## A target in-plane Young's modulus among single layers

Among 8 single layers, we look for one whose in-plane Young's modulus is 92 N/m, to within 1 N/m. Each candidate is calculated in turn with PBEsol, using GPAW. The following table gives, for each candidate, the mean nearest-neighbour distance obtained in earlier calculations.

```
candidate  mean nearest-neighbour distance (Å)
CrGaS2Cl2                                2.377
CrGaS2I2                                 2.506
InBiPBr                                  2.805
Bi2TeSe2                                 2.958
TiS3                                     2.251
BeAl2S4                                  2.238
InSbTeSe2                                2.799
CrGaS2Br2                                2.435
```

For single layers, previous results indicate that the mean nearest-neighbour distance and the in-plane Young's modulus tend to move in opposite directions, those with a larger mean nearest-neighbour distance mostly having a lower in-plane Young's modulus. We use this to pick candidates.

We begin with InBiPBr and obtain 43 N/m. This is too low, so the next candidate should have a smaller mean nearest-neighbour distance: TiS3, with a mean nearest-neighbour distance of 2.251 Å. It gives 92 N/m. Since the result is within the tolerance, the search has found its crystal.